Calculations with the unnamed code at the r2SCAN level were carried out candidate by candidate to find which of 10 crystals that contain silicon has a maximum zone-centre phonon frequency without LO shift of 986.1 cm⁻¹ within 20.0 cm⁻¹.

Table entries below give the mean nearest-neighbour distance of each candidate as known from earlier calculations.

```
candidate	mean nearest-neighbour distance (Å)
HfSi4C5 (I-4)	1.915
MgAlSi (P4/nmm)	2.624
Cd2Si2AsP3 (C2)	2.345
SiC2 (P3m1)	1.720
SnSiO4 (Cmmm)	1.833
ZrSi7C8 (P3m1)	1.907
Li2CdSiTe4 (I-42m)	2.620
Hf3Si3N8 (P-6)	1.825
Pd2SiGe (P4/mmm)	2.622
WMoSi2Ge2 (P4mm)	2.618
```

The choice among the candidates is guided by earlier results for crystals that contain silicon, in which a larger mean nearest-neighbour distance mostly came with a lower maximum zone-centre phonon frequency without LO shift. A first calculation for Pd2SiGe gives 323.1 cm⁻¹. As the result is too low, SiC2 was taken next because of its smaller mean nearest-neighbour distance, 1.720 Å, and it gives 1130.9 cm⁻¹. On a linear estimate, the target should be met at a mean nearest-neighbour distance near 1.882 Å. ZrSi7C8, with a mean nearest-neighbour distance of 1.907 Å, is the nearest of the remaining crystals and gives 932.1 cm⁻¹. On a linear estimate from the two most recent results, the target corresponds to a mean nearest-neighbour distance near 1.856 Å. The closest remaining candidate is SnSiO4, at 1.833 Å. Its result is 858.3 cm⁻¹. The value for SnSiO4 departs further from the target, against the expected trend, so the mean nearest-neighbour distance is evidently not the only factor. Being too low, this led us to a candidate with a smaller mean nearest-neighbour distance, namely Hf3Si3N8 (1.825 Å), for which the calculation gives 979.8 cm⁻¹. This matches the target of 986.1 cm⁻¹ within the tolerance, so this crystal is the one in question.